I looked among 12 crystals of space group Cmc2_1 for a minimum direct gap of 2.37 eV, within 0.10 eV. The minimum direct gap was calculated for one candidate after another, with LDA in GPAW 26.7.0. The structures used here were relaxed beforehand with r2SCAN. Below, each candidate is listed with its known mean atomic mass.

| candidate | mean atomic mass (u) |
|---|---|
| Ag2GeS3 | 64 |
| In4CO4 | 59 |
| Al4CO4 | 20 |
| RbKS3 | 44 |
| AuSi2N3 | 49 |
| Li2SiO3 | 15 |
| Zn2CdSe3 | 80 |
| Na2GeS3 | 36 |
| Cs2Te3 | 130 |
| Pb3IF5 | 94 |
| AlGa2N3 | 35 |
| Zn2CdTe3 | 104 |

For crystals of space group Cmc2_1, earlier results indicate that a higher mean atomic mass mostly goes with a smaller value of minimum direct gap, and I chose the candidates with this in mind.

A first run for In4CO4 gives 1.07 eV. Too low, so I looked for a lower mean atomic mass and took AlGa2N3 (35 u). The result is 2.81 eV. A straight line through the last two results puts the target at a mean atomic mass of about 41 u. Of the remaining candidates, RbKS3 comes closest (44 u), and it gives 1.25 eV. A straight line through the last two results puts the target at a mean atomic mass of about 38 u. Of the remaining candidates, Na2GeS3 comes nearest, at 36 u. It gives 2.31 eV. This crystal is the one I was looking for.